Target: a band gap of 4.999 eV (within 0.200 eV) among 12 crystals that contain boron. Candidates are calculated one at a time with PBEsol using GPAW. The geometries were relaxed with rev-vdW-DF2 prior to these calculations.

Known values of mean atomic mass for all candidates:

| candidate | mean atomic mass (u) |
|---|---|
| AlB3N4 (Pm) | 14.4 |
| InBAsN (P3m1) | 53.6 |
| ScBN2 (P3m1) | 20.9 |
| CuAgB2C2 (P-3m1) | 36.2 |
| B8PN7 (Fmm2) | 13.5 |
| In3B5N8 (Pmm2) | 31.9 |
| BP (P6_3/mmc) | 20.9 |
| BN (wurtzite) | 12.4 |
| BN (zinc blende) | 12.4 |
| B8SbN7 (Fmm2) | 19.1 |
| Ga4B2P3N3 (P3m1) | 36.3 |
| Al2B2PN3 (Pmm2) | 18.6 |

In earlier results for crystals that contain boron, those whose mean atomic mass is higher mostly have a smaller band gap. The selection follows this rule, restricted to crystals that contain boron. First candidate: ScBN2, giving 2.183 eV. The next candidate, BN (wurtzite), has a lower mean atomic mass of 12.4 u and gives 4.970 eV. With 4.970 eV, BN (wurtzite) meets the target of 4.999 eV.